**Search over the biaxial strain in the (0001) plane for a target minimum direct gap in Ga3In3WO12 (R3)**

Calculations with LDA (SIESTA) are used to find the biaxial strain in the (0001) plane that brings the minimum direct gap of Ga3In3WO12 (R3) to 1.88 eV, within 0.01 eV. Crystal structures were relaxed beforehand with PBE. Calculations are available only at the following settings: -2, -1, 0, +1 and +2 %.

At -2 %, the initial calculation yields 2.15 eV.

An extreme setting was tried first. Its result was too high, which leaves only the settings on one side of it. Of these, -1 % is run next and gives 2.04 eV.

A straight line through the last two runs reaches the target at about +0.5 %. The nearest available setting, 0 %, gives 1.97 eV.

Taking the last two results as linear gives about +1.3 % for the target. The nearest available setting is +1 %, with 1.91 eV.

Proceeding in the same direction to +2 % gives 1.88 eV.

The target of 1.88 eV is thus reached within tolerance after five runs.

The complete run sequence, in order of execution, is given below.

```
strain (%)	minimum direct gap (eV)
-2	2.15
-1	2.04
0	1.97
1	1.91
2	1.88
```